The aim is to set the biaxial strain in the (0001) plane so that CoBiO3 (R3c) reaches a strain normal to the plane of -1.4 %, to within 0.2 %. Calculations with LDA in CP2K are used for this. Calculations can be run at -2, -1, +1 and +2 %, and at no other setting.

We start at +2 %. The result is -2.0 %.

The result so far is too low. Physics gives a guide here: a crystal that is stretched in a plane usually gets thinner across it. Following it, we choose +1 % and obtain -1.0 %. The search ends without a match. Results for the neighbouring settings +1 % and +2 % bracket -1.4 %, but neither is close enough. We keep +1 %, which gives -1.0 %. A straight line between them meets the target near +1.4 %.